The question was which biaxial strain in the (11-20) plane brings the band gap of GaInO3 (P6_3/mmc) to 1.89 eV, give or take 0.01 eV. I answered it with LDA runs in VASP 6.6.1. The calculations can only be done at -4.5, -3, -1.5 and 0 %, so those are the values to pick from.

I began with a run at 0 %. It came out at 1.71 eV. Since the first setting sits at the edge of the range and fell short, only one direction is open. I ran -3 % next. The result is 1.85 eV.

A linear estimate from the last two runs puts the target near -3.9 %. I used -4.5 %, the closest setting available. The result was 1.89 eV. This lies within the tolerance of the target. The search took three runs.